Here we look for the biaxial strain in the (110) plane at which the strain normal to the plane of TiN (rock salt) equals -0.48 %, within 0.09 %, based on PBE calculations in CP2K. Runs are available only at the following settings: -1.5, -0.75, +0.75 and +1.5 %.

A first run at -1.5 % yields 0.93 %. The value so far is too high. Since a crystal that is stretched in a plane usually gets thinner across it, the next setting to try is -0.75 %, and it gives 0.46 %.

A linear estimate from the last two runs points to about +0.75 %. The run is made at +0.75 %, the nearest available setting, and yields -0.44 %. The result lies within the tolerance, and the search is finished.